Finding the pressure that gives KScNb2O6 (P4/mmm) its desired mean nearest-neighbour distance

Calculations with PBE, performed in VASP, are used to locate the pressure at which KScNb2O6 (P4/mmm) has a mean nearest-neighbour distance of 2.087 Å, within 0.003 Å. Within this study, a crystal can be computed at 0, 5, 10, 15 and 20 GPa only.

At 0 GPa, the starting point, the calculation returns 2.147 Å.

It is well established that pressure usually brings the atoms closer together. As the current result was too high, the setting 10 GPa was the sensible next choice, and it returned 2.113 Å.

Direction correct, distance too short: the next run goes on to 15 GPa and gives 2.099 Å.

A straight line through the last two runs reaches the target at about 19.3 GPa. The nearest available setting is 20 GPa, which gives 2.086 Å.

The result falls within the tolerance, which concludes the search.

The following table summarises each of these runs in turn, from the first to the last.

```json
[
  {"pressure (GPa)": 0, "mean nearest-neighbour distance (Å)": 2.147},
  {"pressure (GPa)": 10, "mean nearest-neighbour distance (Å)": 2.113},
  {"pressure (GPa)": 15, "mean nearest-neighbour distance (Å)": 2.099},
  {"pressure (GPa)": 20, "mean nearest-neighbour distance (Å)": 2.086}
]
```